Finding the strain along [001] under uniaxial stress that gives Hf2Si2PI (P4mm) a target density

Runs with PBEsol in VASP are used to find the strain along [001] under uniaxial stress at which the density of Hf2Si2PI (P4mm) equals 8.51 g/cm³ within 0.01 g/cm³. Calculations are available only at the following settings: -2, -1, 0, +1 and +2 %.

At 0 %, the result is 8.45 g/cm³.
So far the result is too low. It is known that stretching a crystal usually lowers its density. The search therefore continues with -1 % and obtains 8.50 g/cm³.
The result is close enough to the target of 8.51 g/cm³, and the search stops here.